Finding the share of In replaced by Ga at which In2AsN (Pmn2_1) reaches a given lattice parameter a

At what share of In replaced by Ga does the lattice parameter a of In2AsN (Pmn2_1) reach 3.53 Å, to within 0.02 Å? We answer this with calculations using SevenNet-l3i5 in SevenNet. We are restricted to the settings 0, 25, 50, 75 and 100 %, and no other runs can be performed.

A first calculation at 75 % yields 3.68 Å.

That lies too high, but with only one result we cannot yet tell which way to move. A second run at 100 % gives 3.54 Å. The result is within the tolerance of the target, so we stop here, having made two runs.